At which share of Cu replaced by Al does the lattice parameter a of SrCuO2 (P4/mmm) come to 3.884 Å, within 0.002 Å? This is determined with PBEsol in the unnamed code. The accessible settings are limited to 0, 8.33, 12.5 and 25 %.

We start at 25 %, which gives 3.915 Å. The first run used an extreme setting and gave a value above the target, so only settings on one side remain. The next is 12.5 %, which gives 3.897 Å. A straight line through the last two runs reaches the target at about 3.5 %. The nearest available setting, 0 %, gives 3.885 Å. The result matches the target of 3.884 Å within tolerance, and no further runs are needed.

The runs described above are summarized in the following table, in order of execution.

```
share replaced (%),a (Å)
25,3.915
12.5,3.897
0,3.885
```